This search asks which strain along [010] under uniaxial stress gives SiGeO4 (Cmmm) a minimum direct gap of 4.58 eV, within 0.01 eV. The calculations are done with HSE06 in VASP 6.6.1. The crystal structures were relaxed beforehand with PBE. Runs can be done at 0, +1, +2 and +3 %, but not at any setting in between or beyond.

The first run, at 0 %, gives 4.68 eV.

Starting at one end of the range gave a value above what we want. From here the search can only go one way, so we try +1 %. The result is 4.58 eV.

This result is close enough, so no further runs are needed.